**Finding a crystal with a target volume per atom among crystals of three elements**

Which of 9 crystals of three elements has a volume per atom of 10.09 Å³, within 0.70 Å³? We calculate the volume per atom of one candidate at a time with MACE-MPA-0 in MACE. The search can draw on the mean atomic mass, known for all candidates and listed below.

| candidate | mean atomic mass (u) |
|---|---|
| SiGe5N8 (R-3m) | 36 |
| In2AsN (R3m) | 80 |
| Mg3BiSb (P3m1) | 81 |
| Mn8CN (Fm-3m) | 47 |
| Cd2PI (P3m1) | 96 |
| Be3CuO4 (Amm2) | 19 |
| CrMoSi2 (P2_1) | 51 |
| Fe2CoCu (Cmmm) | 59 |
| Si3Ge4Pb (P-4m2) | 73 |

The search draws on a trend in earlier results for crystals of three elements. Those with a higher mean atomic mass mostly show a larger volume per atom. Mg3BiSb goes first, with a volume per atom of 27.99 Å³. That is too high, so we pick a crystal with a lower mean atomic mass: Be3CuO4, with 19 u. It gives 8.44 Å³. Since the value lies below the target, we choose SiGe5N8 for its higher mean atomic mass, 36 u. Its result is 9.89 Å³. This is the crystal the search is after, found after three runs.